For 11 crystals that contain calcium, the longitudinal speed of sound is calculated with MACE-MPA-0 in MACE, candidate by candidate, until one reaches 7.93 km/s within 0.10 km/s.

For all candidates, the mean atomic mass is known beforehand:

```
candidate    structure  mean atomic mass (u)
RbCa4AsO3        P-6m2                 40.97
SrCaZr2O6         Pmm2                 40.61
CaMg5W2O12         P-1                 36.06
CaIrSO2         P4/mmm                 59.27
CaZnCu4O6         Pmm2                 37.97
Ca3Ru2O7        I4/mmm                 36.20
CaZnTeSe          P3m1                 78.01
Ca4ZrHf3S12         Pm                 58.59
Ca2AlSbO6        Fm-3m                 32.49
BaCaNb2O6       P4/mmm                 45.92
CaZrSO2         P4/mmm                 39.07
```

Among crystals that contain calcium, a higher mean atomic mass mostly goes with a lower longitudinal speed of sound, according to earlier results. This guides the choice of candidates.

The first candidate is CaIrSO2, with a longitudinal speed of sound of 5.49 km/s. The result lies below the target. Next is CaMg5W2O12, whose mean atomic mass of 36.06 u is lower, and the calculation gives 6.48 km/s. To raise the result, the search moves to a lower mean atomic mass, choosing Ca2AlSbO6 (32.49 u). Its result is 7.94 km/s. This crystal meets the target of 7.93 km/s, found after three runs.